Finding the strain along [1-100] under uniaxial stress that gives B (R-3m) a chosen mean nearest-neighbour distance

At which strain along [1-100] under uniaxial stress does the mean nearest-neighbour distance of B (R-3m) reach 1.7247 Å, within 0.0006 Å? This section answers the question with PET-MAD-S 1.6 calculations in UPET. The set of allowed settings is limited to -3, -1.5, 0, +1.5 and +3 %.

As a starting point, we take 0 %. The result is 1.7220 Å.

At this point the value is too low. It is known that stretching a crystal usually moves its atoms apart, so the search moves to +3 %. The result there is 1.7245 Å.

That is close enough to 1.7247 Å, and no further runs are needed.